The aim is to find, among 11 aluminium-doped crystals that contain germanium, one with a substitution energy of -0.72 eV, within 0.08 eV. Candidates are calculated one by one with r2SCAN in the unnamed plane-wave code. For each candidate, the change in volume per atom from earlier calculations is as follows:

\begin{tabular}{lrrr}
\hline
candidate & crystal structure & defect & change in volume (\%) \\
\hline
Si9Ge & R3m & Al-doped, cell of 40 atoms & 0.68 \\
Ir4SiGe3 & R3 & Al-doped, cell of 32 atoms & 0.21 \\
ScAgGe & P-62m & Al-doped, cell of 54 atoms & 0.06 \\
Ge7Sn & Amm2 & Al-doped, cell of 32 atoms & -1.34 \\
Mg2Zn2SiGeS8 & C2/m & Al-doped, cell of 28 atoms & -0.22 \\
La2MgGeO6 & R-3 & Al-doped, cell of 40 atoms & -0.20 \\
Si3Ge3N8 & Imm2 & Al-doped, cell of 28 atoms & 0.24 \\
W4Si5Ge3 & Amm2 & Al-doped, cell of 24 atoms & -0.12 \\
PdPt3Si2Ge2 & Pm & Al-doped, cell of 32 atoms & 0.07 \\
ZrTiSi2Ge2 & C2 & Al-doped, cell of 36 atoms & 0.50 \\
Si5Ge3 & R3m & Al-doped, cell of 32 atoms & 0.49 \\
\hline
\end{tabular}

Within aluminium-doped crystals that contain germanium, earlier results indicate that the substitution energy is mostly higher where the change in volume per atom is larger. This guides which candidate comes next. Candidate one is Al-doped Si9Ge, at 0.95 eV. The value exceeds the target, which points to a smaller change in volume per atom. Al-doped La2MgGeO6, with -0.20 %, gives -1.32 eV. A straight line through the last two results puts the target at a change in volume per atom of about 0.03 %. Of the remaining candidates, Al-doped ScAgGe comes nearest, at 0.06 %, and gives 0.27 eV. A linear estimate gives a change in volume per atom of about -0.10 % for the target. Among those left, Al-doped W4Si5Ge3 with -0.12 % is closest, and its value is -0.79 eV. That matches the target of -0.72 eV, so this is the crystal sought. The search ends after four runs.